Among 9 films with (110) faces that contain oxygen, one with an electron affinity of 1.264 eV, within 0.100 eV, is sought. The electron affinity is calculated for one candidate at a time at the HSE06 level with the unnamed code. For each candidate, the mean nearest-neighbour distance obtained in earlier calculations is summarised in the table below.

| candidate | crystal structure | film | mean nearest-neighbour distance (Å) |
|---|---|---|---|
| Ca2Ge3O8(110) | C2/m | 10.3 Å | 1.87 |
| MgSiO3(110) | Cmcm | 5.2 Å | 1.75 |
| MoO2(110) | fluorite | 8.7 Å | 2.05 |
| TiO2(110) | Pbcn | 10.5 Å | 1.84 |
| Sr2SnO4(110) | Cmce | 13.0 Å | 2.13 |
| AlWO4(110) | C2/m | 9.7 Å | 1.85 |
| Ba4P2O(110) | Cmce | 13.0 Å | 2.81 |
| LaTaO4(110) | Cmc2_1 | 3.8 Å | 1.95 |
| NbBiO4(110) | Cmc2_1 | 11.3 Å | 1.97 |

In previous results for films with (110) faces that contain oxygen, the mean nearest-neighbour distance and the electron affinity tend to move in opposite directions, so a larger mean nearest-neighbour distance is taken to indicate a smaller electron affinity when candidates are selected.

Ca2Ge3O8(110) is calculated first and gives 2.856 eV.

The result lies above the target, and the next candidate is therefore Sr2SnO4(110), whose mean nearest-neighbour distance is larger at 2.13 Å. A value of 2.248 eV is obtained.

Since this result is too high, a crystal with a larger mean nearest-neighbour distance is selected next: Ba4P2O(110), with 2.81 Å, which gives 1.244 eV.

This result is within the tolerance, so this crystal was identified as the one sought.